Finding a given transverse speed of sound within crystals that contain aluminium

This search looks for a transverse speed of sound of 2.07 km/s, within 0.08 km/s, among 11 crystals that contain aluminium, calculating one candidate at a time with PET-MAD-S 1.6 in UPET 0.3.1. The volume per atom of every candidate is known from earlier calculations:

| candidate | structure | volume per atom (Å³) |
|---|---|---|
| AlGa5As4P2 | Pmm2 | 21.95 |
| Al2GaP3 | P3m1 | 20.43 |
| Al2Ga3In3Sb8 | Cm | 31.30 |
| ZnAlAsS | R3m | 21.36 |
| Al2AsP | P-4m2 | 21.70 |
| VZn2Al | P4/mmm | 13.69 |
| KAlF4 | I-4m2 | 15.27 |
| AlGa2SbP2 | P3m1 | 23.03 |
| Al2InPN2 | P3m1 | 15.12 |
| AlInP2 | Cm | 23.00 |
| Ti3NbAl2N2 | P3m1 | 13.38 |

Among crystals that contain aluminium, earlier results link a larger volume per atom to a lower transverse speed of sound in most cases. The search uses this. The first candidate is ZnAlAsS, with a transverse speed of sound of 3.11 km/s. Too high, so the search moves to a larger volume per atom and takes Al2Ga3In3Sb8 (31.30 Å³), which yields 2.13 km/s. This crystal fits the target, and no further candidates are needed.